The task is to set the biaxial strain in the (0001) plane so that the density of Li2NbBiO6 (R3) is 5.70 g/cm³, give or take 0.01 g/cm³. We use SevenNet-0 calculations in SevenNet 0.13.0. Only the following settings are possible for the runs: -3, -2, -1 and 0 %.

At 0 %, the first run gives 5.52 g/cm³. The value so far is too low. We know that stretching a crystal usually lowers its density. So the next run used -1 %. It gave 5.60 g/cm³.

The last two runs give a linear estimate of about -2.3 %. The nearest available setting is -2 %. It gives 5.69 g/cm³. This is within the tolerance, and the search is finished.